To find the strain along [1-100] under uniaxial stress at which AlAgS2 (P3m1) attains a volume per atom of 18.44 Å³, within 0.01 Å³, we performed a series of r2SCAN calculations with the unnamed code. Since runs are possible only at -1, 0, +1 and +2 %, the answer is restricted to these values.

An initial calculation at +2 % yields 18.53 Å³.

It is known that stretching a crystal usually gives it more volume. As the current result was too high, this pointed to +1 % as the next setting, and the run there gave 18.44 Å³.

This value lies within the tolerance, so the search was complete after two runs.